We look for a density of 10.57 g/cm³, within 0.20 g/cm³, among 15 crystals that contain cobalt. Each candidate is calculated in turn with PBEsol in Quantum ESPRESSO 7.5.

Each candidate's mean atomic mass is known beforehand:

| candidate | mean atomic mass (u) |
|---|---|
| MnFeCoNi (P4mm) | 57 |
| HfCoNiSi2 (Cmme) | 70 |
| CoCuTe4 (P2_1/c) | 105 |
| NbCo6Si6 (P6/mmm) | 47 |
| MnCoTe (half-Heusler) | 80 |
| CoSi (P6_3/mmc) | 44 |
| MgGa6Co6 (P6/mmm) | 61 |
| GaFe2Co (Heusler) | 60 |
| Fe6CoPd5 (P4/mmm) | 77 |
| CoPd (WC type) | 83 |
| CoNi3 (Cu3Au type) | 59 |
| TiAlCo2 (P4/mmm) | 48 |
| Mn2Co (Fmmm) | 56 |
| Co2NiPt5Si8 (Cm) | 86 |
| CoNi2Pd (P3m1) | 71 |

To choose among the candidates, we use what earlier results show for crystals that contain cobalt: a higher mean atomic mass mostly comes with a higher density. For MgGa6Co6, the first candidate, the result is 7.95 g/cm³. The value falls short, so the next choice is Co2NiPt5Si8, with a higher mean atomic mass of 86 u. It comes out at 10.54 g/cm³. This crystal is the one that was looked for, so the search stops here.